The target is a mean nearest-neighbour distance of 1.792 Å for WMoO6 (Imma), with a tolerance of 0.002 Å. The setting to be varied is the biaxial strain in the (001) plane. All runs use PET-MAD-S 1.6 in UPET. Runs are possible at -1.5, 0, +1.5 and +3 %, and at no other setting.

We begin at 0 %. The result is 1.802 Å.

The current value is too high. We recall that stretching a crystal usually moves its atoms apart. This points to -1.5 % as the next setting, and the calculation gives 1.791 Å. The target of 1.792 Å is thus met. The search required two runs.